**Search over biaxial strain in the (100) plane for a target strain normal to the plane of NiPt2IrSi4 (Pm)**

Calculations (LDA, VASP) are used to find at which biaxial strain in the (100) plane the strain normal to the plane of NiPt2IrSi4 (Pm) equals -2.13 %, to within 0.30 %. No settings other than -3, -1.5, +1.5 and +3 % can be run.

The search begins at -3 %, which gives 3.08 %. Because a crystal that is stretched in a plane usually gets thinner across it, and the value obtained so far is too high, the search was moved to +1.5 %. This run gave -1.09 %.

By a straight line through the two latest results, the target lies at about +2.6 %. The run at +3 %, nearest to it, gives -2.19 %. This falls within the tolerance, so no further settings were tried.